At which biaxial strain in the (001) plane does the mean nearest-neighbour distance of ZrTiV2N4 (P2/m) reach 2.110 Å, within 0.002 Å? Calculations with MACE-MPA-0 in MACE should answer this. Only a fixed set of settings can be run here: -2.4, -1.2, 0, +1.2 and +2.4 %.

We start at 0 % and get 2.096 Å. The value so far is too low. Since stretching a crystal usually moves its atoms apart, the next setting to try is +2.4 %. It gives 2.117 Å. Going by a straight line through the last two results, the target should be near +1.6 %. At +1.2 %, the nearest setting, we get 2.106 Å. This search comes up empty. The results for +1.2 % and +2.4 %, which are next to each other, bracket 2.110 Å, but neither is within the tolerance. +1.2 % gets closest, at 2.106 Å. A straight line between them crosses the target at roughly +1.6 %.